I ask at which biaxial strain in the (001) plane the band gap of ZrHfO4 (Pc) reaches 4.489 eV, within 0.010 eV, and answer it with SCAN calculations in VASP. Before these calculations I relaxed the crystal structures with a different method, r2SCAN. Only the settings -1.6, -0.8, 0, +0.8 and +1.6 % are open to calculation.

The first run, at 0 %, gives 4.420 eV.
The value is below the target. A single run does not tell me the direction, so I try -0.8 % next and get 4.487 eV.
This is within the tolerance, so I stop here.